# Searching among crystals that contain boron for a crystal with a chosen volume per atom

Among 13 crystals that contain boron, one with a volume per atom of 14.193 Å³ within 0.500 Å³ is sought. The calculations use rVV10 in the unnamed code, one candidate at a time. Known values of mean atomic mass for the candidates are collected below.

| candidate | mean atomic mass (u) |
|---|---|
| BN (zinc blende) | 12.41 |
| InB5N6 (P-6m2) | 21.08 |
| AlBAs2 (Amm2) | 46.91 |
| AlB3P2N2 (Pmm2) | 18.67 |
| LiHgB2C2 (P-3m1) | 42.20 |
| Al4B4AsN7 (Pm) | 20.26 |
| B3SbN4 (P-6m2) | 26.28 |
| AlGa2BAs4 (Pmm2) | 59.62 |
| AlBP2 (P-6m2) | 24.93 |
| Al2InB3N6 (P-6m2) | 23.77 |
| BAs (zinc blende) | 42.87 |
| ScBN2 (P-3m1) | 20.95 |
| BP (zinc blende) | 20.89 |

The choice of candidates draws on earlier results for crystals that contain boron, in which those with a higher mean atomic mass mostly show a larger volume per atom.

A first calculation on AlBAs2 yields 22.994 Å³. Too high. Next is AlBP2, whose mean atomic mass of 24.93 u is lower, with a result of 21.890 Å³. Since the result is too high, BN is chosen next for its lower mean atomic mass of 12.41 u, and it gives 6.021 Å³. Next, AlB3P2N2 is chosen, since its mean atomic mass of 18.67 u lies nearest to the 18.86 u given by a straight line through the last two results. It gives 13.727 Å³. That matches 14.193 Å³ closely enough, so the search stops after four runs.